The aim of this part of the work was to locate the share of Ge replaced by Si for which the lattice parameter c of Li9Ge4 (P6_3/mmc) equals 23.369 Å within a tolerance of 0.020 Å. The calculations were carried out with PET-OMat-S in UPET 0.3.1. Since runs are possible only at 0, 37.5, 62.5, 87.5 and 100 %, the answer is restricted to these values.

The first calculation, at 0 %, gives 23.836 Å. With the first run at the edge of the range giving too high a value, the search could continue in one direction only, and the run at 37.5 % then gave 23.624 Å.

A straight line through the last two results reaches the target at about 83 %. The nearest available setting is 87.5 %, which gives 23.365 Å. This value lies within the tolerance, so the search was complete after three runs.